Finding the strain along [1-100] under uniaxial stress that gives CsRbZrF6 (P-3m1) a wanted transverse strain

We want the transverse strain of CsRbZrF6 (P-3m1) to be -0.377 %, within 0.050 %, and vary the strain along [1-100] under uniaxial stress to get there. The calculations use r2SCAN in VASP. Only the following settings can be run: -1.5, -0.75, +0.75 and +1.5 %.

The first run, at -0.75 %, gives 0.258 %.
The value so far is too high. Since a crystal that is stretched in one direction usually shrinks across it, the next setting should lie on the side that corrects this, so the next run uses +1.5 %. It gives -0.482 %.
With the target between the values at -0.75 % and +1.5 %, the next calculation is at +0.75 %. It gives -0.247 %.
Settings +0.75 % and +1.5 % are neighbours, and their results bracket -0.377 %. Neither is close enough. The nearest result comes from +1.5 % (-0.482 %). Linear interpolation puts the target near +1.16 %.